Here we search for one setting. What biaxial strain in the (11-20) plane brings the volume per atom of ZrBeSi (P6_3/mmc) to 13.997 Å³? We accept any result within 0.030 Å³. The runs use Quantum ESPRESSO 7.5 with PBEsol. The answer must come from the settings we can actually run. Those are -3, -2, -1 and 0 %, and only those.

The first run is at 0 %. It gives 14.226 Å³. Physics tells us that stretching a crystal usually gives it more volume. The value is too high, so we step to −1 %. The result is 14.006 Å³. This is within the tolerance, and the search ends. In total we made two runs.